# Exercise: the pressure that gives SrCl2 (fluorite) a chosen band gap

Exercise: at which pressure does the band gap of SrCl2 (fluorite) reach 5.140 eV, within 0.007 eV? Calculations with optB88-vdW in CP2K 2026.2 answer this. Runs are possible only at 0, 0.5, 1 and 1.5 GPa.

At 1.5 GPa, the first run gives 5.230 eV. Too high already at the end setting: this leaves only the settings on one side. Trying 0.5 GPa next gives 5.135 eV. Close enough to 5.140 eV, within the tolerance. Done. To hit 5.140 eV exactly, interpolation between the runs suggests about 0.553 GPa.